Search over strain along [010] under uniaxial stress for MgZn2CdO4 (Cm). Goal: density 5.124 g/cm³ ± 0.005 g/cm³. Each run uses PET-OMat-S in UPET 0.3.1. Runs are available only at -3, -1.5, 0, +1.5 and +3 %.

Starting at -3 %, the calculation gives 5.176 g/cm³.
The value is too high. Since stretching a crystal usually lowers its density, the next setting is 0 %, which gives 5.122 g/cm³.
The target was 5.124 g/cm³. This result is within tolerance, and the search stops here.
The interpolated setting for exactly 5.124 g/cm³ is about -0.11 %.